Tuning the strain normal to the plane of Mg4Ta2O9 (P-3c1) by biaxial strain in the (11-20) plane

Using VASP 6.6.1 with PBEsol, runs at several values of the biaxial strain in the (11-20) plane are made until the strain normal to the plane of Mg4Ta2O9 (P-3c1) is within 0.200 % of -1.623 %. Runs are available only at the following settings: -2.4, -1.2, +1.2 and +2.4 %.

The first run, at -1.2 %, gives 0.880 %. Going to +2.4 % is the natural next step, because the value is too high and a crystal that is stretched in a plane usually gets thinner across it. The run at +2.4 % gives -1.724 %. That is within the tolerance, so the search ends here. An interpolation between the runs puts the point of exactly -1.623 % at about +2.26 %.